Problem: at which share of Sn replaced by Si does the lattice parameter c of SnS2 (I-42d) reach 9.844 Å, to within 0.060 Å? We answer this with PBE calculations in GPAW 26.7.0. Keep in mind that calculations are available only at 0, 25, 50, 75 and 100 %, so the answer has to be one of these settings.

The first run, at 25 %, gives 9.494 Å. The value is below the target. With only one point we cannot yet tell the direction, so we try 0 %, which gives 9.859 Å. That is close enough to the target of 9.844 Å, and the search ends after two runs.